## Finding the wanted transverse speed of sound among crystals of three elements

Using PET-OMat-S in UPET, we calculate the transverse speed of sound of 11 crystals of three elements one at a time until one lies within 0.070 km/s of 2.605 km/s.

Known values of the volume per atom from earlier calculations are given for all candidates in the table below.

| candidate | volume per atom (Å³) |
|---|---|
| ZrMoN2 (P-3m1) | 11.19 |
| Li4SeS (R-3m) | 16.68 |
| In4Sb3P (Pmm2) | 33.75 |
| Ti2Al5Ag (Amm2) | 16.06 |
| Co3SiGe (Cmcm) | 12.04 |
| TaNbCo6 (P4/mmm) | 12.05 |
| TaNbRu2 (P2/m) | 16.10 |
| Zn4TeSe3 (Pm-3m) | 20.75 |
| In4BSb5 (R3m) | 32.78 |
| TaW3Mo (Fmm2) | 16.44 |
| In3AsP2 (P-4m2) | 27.48 |

Earlier results for crystals of three elements suggest a rule. Those with a larger volume per atom mostly show a lower transverse speed of sound, and this steers the choice. Starting with In3AsP2, we get 2.460 km/s. The result falls short of the target. We pick a crystal with a smaller volume per atom, Zn4TeSe3 at 20.75 Å³, and obtain 2.116 km/s. Zn4TeSe3 does not follow the rule of thumb: its result lies further from the target. Other factors besides the volume per atom matter, so we continue. We need a higher value and therefore a smaller volume per atom. The next candidate, TaNbRu2 (16.10 Å³), yields 2.564 km/s. The target is met by TaNbRu2, with 2.564 km/s. This took three runs.